Which of 12 crystals of space group I-4 has a band gap of 2.600 eV, within 0.300 eV? The band gap is calculated with GLLB-SC in GPAW, one candidate at a time. Before these calculations, the structures were relaxed using PBE. Already available for all candidates is the mean atomic mass:

```
candidate   mean atomic mass (u)
AlAsO4                        28
Ga2HgSe4                      94
HfSi5N8                       31
NaLiB2O4                      14
ZnCd2HgTe4                   125
ZnGa2Se4                      74
ZnGa2S4                       48
MgZnCd2Se4                    79
Ga2CdTe4                     109
GaPO4                         27
Ga2HgTe4                     121
LiIn2CuSe4                    77
```

The choice is guided by earlier results for crystals of space group I-4: a higher mean atomic mass mostly means a smaller band gap. First: GaPO4, giving 8.150 eV. Above the target, so a higher mean atomic mass is needed: Ga2HgSe4, at 94 u, gives 1.715 eV. By a straight line through the last two results, the target lies at a mean atomic mass of about 85 u, so MgZnCd2Se4 (79 u) is next: 2.281 eV. A straight line through the last two results puts the target at a mean atomic mass of about 71 u. Nearest among those left is ZnGa2Se4 (74 u), which gives 2.402 eV. This crystal is therefore the answer, found after four runs.